### Matching a required band gap among crystals of space group P6_3mc

The search covers 10 crystals of space group P6_3mc for a band gap of 2.06 eV ± 0.10 eV. Each candidate is calculated separately with PBEsol in CP2K. All structures had been relaxed with r2SCAN before these calculations. Known mean atomic mass for all candidates is listed below.

| candidate | mean atomic mass (u) |
|---|---|
| ScAuGe | 104.9 |
| TiGeO4 | 30.7 |
| SiC | 20.0 |
| ZnSe | 72.2 |
| TaNiGe | 104.1 |
| ZnS | 48.7 |
| BiTeF | 118.5 |
| Ba3BPO7 | 47.1 |
| NbNiGe | 74.7 |
| Ba3AlPO7 | 48.5 |

Among crystals of space group P6_3mc, a higher mean atomic mass has mostly gone with a smaller band gap in earlier results. The search uses this to choose candidates.

The search starts with Ba3AlPO7: band gap is 3.33 eV.

NbNiGe follows, chosen for its higher mean atomic mass of 74.7 u. Result: 0.00 eV.

A straight-line estimate gives a mean atomic mass of about 58.5 u. Of the remaining candidates, ZnS at 48.7 u is nearest. Result: 1.96 eV.

The target is met within the tolerance, and this crystal ends the search.